The following runs, performed with LDA in GPAW, seek the biaxial strain in the (0001) plane that brings the mean nearest-neighbour distance of WSe2 (P6_3/mmc) to 2.5139 Å, with a tolerance of 0.0009 Å. Calculations are available only at the following settings: 0, +1, +2 and +3 %.

The initial setting is 0 %, and the corresponding result is 2.5079 Å.

So far the result is too low. It is known that stretching a crystal usually moves its atoms apart. The search therefore moves to +2 %, which yields 2.5200 Å.

Linear estimation from the two latest results suggests a setting of about +1.0 %. The nearest one available, +1 %, returns 2.5138 Å.

This lies within the tolerance around the target of 2.5139 Å, and the search ends after three runs.